AlGaSe5 (I-4): refractive index against pressure

Goal: the pressure where AlGaSe5 (I-4)'s refractive index comes to 3.035, within 0.006. Calculations are done with r2SCAN+D3(BJ)-ATM in the unnamed code. The choice of setting is limited to 0, 0.5, 1, 1.5 and 2 GPa.

The calculation at 1.5 GPa comes first. It gives 3.092. The value is above the target. The direction is not yet known. A second run at 0.5 GPa gives 3.033. That is close enough. The search took two runs. Between the runs, the value would be exactly 3.035 at about 0.534 GPa.